**Biaxial strain in the (0001) plane required for a target density in TaMoSeS3 (P3m1)**

The question is which biaxial strain in the (0001) plane brings the density of TaMoSeS3 (P3m1) to 6.40 g/cm³, with a tolerance of 0.02 g/cm³. It is answered with PBE+D3(BJ) calculations in VASP. Only the following settings can be computed: 0, +1, +2 and +3 %.

The first run, at 0 %, gives 6.72 g/cm³.

The value so far is too high. Since stretching a crystal usually lowers its density, the next setting is +1 %, which gives 6.61 g/cm³.

A linear estimate based on the last two runs gives roughly +2.9 %. The next run uses +3 %, nearest to that, and yields 6.39 g/cm³.

This is within the tolerance, and the search ends here.

The table below lists all runs described above in the order they were performed.

```
strain (%)  density (g/cm³)
0                      6.72
1                      6.61
3                      6.39
```